Using PET-MAD-S 1.6 in UPET, we calculate the maximum zone-centre phonon frequency without LO shift of 11 crystals of space group P-4m2 that contain selenium one at a time until one reaches 145.8 cm⁻¹, within 5.0 cm⁻¹. The mean atomic mass is known for all candidates. The table collects it.

```
candidate   mean atomic mass (u)
Hg2SeS                     128.1
Zn2SeS                      60.4
MgCu2Se2                    61.9
Hg4Te3Se                   158.0
Cd2SeS                      84.0
ZnSnSe2                     85.5
Mg2SeS                      39.9
Ba2CdSe2F2                  83.3
ZnCdSe2                     83.9
InCuSe2                     84.1
ZnPbSe2                    107.6
```

The choice follows a trend seen in earlier results for crystals of space group P-4m2 that contain selenium. Those with a higher mean atomic mass mostly have a lower maximum zone-centre phonon frequency without LO shift.

1. We start with ZnPbSe2, whose maximum zone-centre phonon frequency without LO shift comes out at 171.8 cm⁻¹.
2. We need a lower value, so we choose Hg2SeS, with a higher mean atomic mass of 128.1 u. Its result is 217.4 cm⁻¹.
3. Against the rule of thumb, Hg2SeS leaves us further from the target, which shows the limits of the mean atomic mass as a guide. Since the value lies above the target, we move to a higher mean atomic mass and take Hg4Te3Se, at 158.0 u. It yields 143.2 cm⁻¹.

This crystal meets the requirement, and we end the search.